## Screening crystals that contain oxygen by volume per atom

The task is to find which of 16 crystals that contain oxygen has a volume per atom of 13.18 Å³, within 0.20 Å³. The volume per atom is calculated for one candidate at a time with PET-OMAD-S+D3(BJ) in UPET. We already have the mean atomic mass for all candidates, as listed here.

| candidate | structure | mean atomic mass (u) |
|---|---|---|
| AlBiO3 | R3c | 57 |
| TaVAl2O8 | I-4 | 34 |
| Li2NbBiO6 | R-3 | 41 |
| ZrO2 | P2_1/c | 41 |
| BiVO4 | I4_1/amd | 54 |
| ZrO2 | Pca2_1 | 41 |
| YAl2InO6 | R32 | 35 |
| LuNbO4 | C2/m | 55 |
| GaBiTeO6 | P312 | 56 |
| Ba2TiSnO6 | P4/mmm | 54 |
| BaZr2PbO6 | Amm2 | 62 |
| Mg3ZnO4 | C2/m | 25 |
| FeO4 | C2/c | 24 |
| YCuO2 | R-3m | 46 |
| Al2In2S5O | C2 | 46 |
| HfMoO5 | Pm | 51 |

To choose the next candidate, the workflow relies on earlier results for crystals that contain oxygen: in these, a higher mean atomic mass mostly comes with a larger volume per atom. The first candidate is TaVAl2O8, and its volume per atom comes out as 9.26 Å³. Too low, so we choose a higher mean atomic mass. The next candidate is BiVO4 (54 u), which gives 13.96 Å³. A straight line through the last two results puts the target at a mean atomic mass of about 51 u. Of the candidates left, HfMoO5 comes nearest (51 u), and it gives 13.15 Å³. Its result is within the tolerance, so the search stops here with this crystal as the answer.